## Adjusting the band gap of InAlN2 (P3m1) by strain along [0001] under uniaxial stress

At which strain along [0001] under uniaxial stress does InAlN2 (P3m1) attain a band gap of 0.606 eV, within a tolerance of 0.010 eV? Calculations with PBE in VASP 6.6.1 are used to answer this. Runs can be carried out at 0, +1, +2 and +3 % only.

A first calculation is carried out at 0 %. It gives 0.875 eV. With the first run placed at the limit of the range and its value above the target, the choice of direction is fixed. The workflow proceeds to +1 %, for which the result is 0.792 eV. A straight line through the last two runs reaches the target at about +3.2 %. The nearest available setting is +3 %, which gives 0.610 eV. This result is within the tolerance, and the search ends after three runs.